## How the Young's modulus of PdPt3Se8 (R-3) responds to share of Se replaced by Te

The target is a Young's modulus of 75.5 GPa for PdPt3Se8 (R-3), with a tolerance of 0.6 GPa. The setting varied is the share of Se replaced by Te. Each run uses MACE-MPA-0 in MACE 0.3.16. Only the settings 0, 37.5, 62.5, 87.5 and 100 % were available for the runs.

The first run, at 0 %, gives 78.8 GPa. Since the first setting lies at one end of the range, a result that is too high leaves only one side open. The search moves to 62.5 %. This run gives 68.5 GPa. By a linear estimate, the target lies at roughly 20 %. The run is made at 37.5 %, the nearest available setting. It returns 75.4 GPa. This is close enough to the target value of 75.5 GPa. The search therefore ends.